For a set of 9 films with (11-20) faces that contain cobalt, the task is to find one with a net spin moment per atom of 0.386 μB, within 0.040 μB. Candidates are calculated one by one with r2SCAN in VASP. All structures used here had first been relaxed with PBEsol.

Earlier calculations give the following values of density of states near the Fermi level for the candidates.

```
candidate,crystal structure,film,DOS within 0.2 eV of the Fermi level (states/eV per atom)
Al3Co(11-20),R-3m,4.2 Å,0.403
MnCo(11-20),WC type,6.1 Å,0.907
CoNi(11-20),WC type,7.3 Å,0.960
CoNiCu(11-20),P3m1,6.2 Å,0.711
CoRh(11-20),R-3m,6.5 Å,0.812
Al2Co(11-20),CdI2 type,6.9 Å,0.586
CoCuPt(11-20),P3m1,4.0 Å,0.772
CoNiRu(11-20),P3m1,3.8 Å,1.149
CoRu(11-20),R-3m,6.4 Å,1.162
```

For films with (11-20) faces that contain cobalt, earlier results show that a higher density of states near the Fermi level mostly goes with a larger net spin moment per atom, and the choice of candidates followed this trend.

The first calculation, for CoCuPt(11-20), gives 0.842 μB.

Because this is too high, we move to a lower density of states near the Fermi level and calculate CoNiCu(11-20), whose density of states near the Fermi level is 0.711 states/eV per atom. This gives 0.877 μB.

Contrary to the rule of thumb, the result for CoNiCu(11-20) is further from the target. This means the density of states near the Fermi level is not all that counts, and another candidate is needed. Since the value is too high, the next candidate is Al2Co(11-20), with a lower density of states near the Fermi level of 0.586 states/eV per atom. Its result is 0.404 μB.

This is within the tolerance, and the search ended after three runs with this crystal.